We searched for the pressure at which CsCrP2Se7 (C2) had a lattice parameter b of 10.053 Å, allowing a deviation of 0.020 Å. All runs used PBE in CP2K 2026.2. We could only run calculations at 0, 0.5, 1, 1.5 and 2 GPa, so we limited the search to these settings.

At 0 GPa, the first calculation gave 10.264 Å. We were too high at this stage. Since pressure usually shortens the lattice parameters, we moved to 0.5 GPa, on the side that should correct this. That run gave 10.150 Å. From the last two points, a straight line gave about 0.93 GPa for the target. The nearest available setting was 1 GPa. It gave 10.099 Å. Using a linear estimate from the last two runs, we expected the target at about 1.45 GPa. The run at 1.5 GPa, the nearest available setting, gave 10.015 Å. Neither 1 GPa nor 1.5 GPa gave a result within the tolerance, although the target of 10.053 Å fell between them, and no setting lay between these two. The best we could do was 1.5 GPa, at 10.015 Å. Drawing a straight line between the two results, we estimated that the target would be reached at about 1.27 GPa.